Task: tune the strain along [100] under uniaxial stress until Pt2Si (I4/mmm) has a product of resistivity and mean free path of 10.726 ×10⁻¹⁶ Ω m², within 0.005 ×10⁻¹⁶ Ω m². All runs are PBEsol in Quantum ESPRESSO 7.5. The available settings are limited to 0, +0.75, +1.5 and +2.25 %, and the answer must be sought among these.

At 0 % the first run comes out at 10.711 ×10⁻¹⁶ Ω m². Since the first run already used an extreme setting and its value was too low, the search can only move one way. +0.75 % is next and gives 10.723 ×10⁻¹⁶ Ω m². This falls within the tolerance of the target, and the search ends after two runs.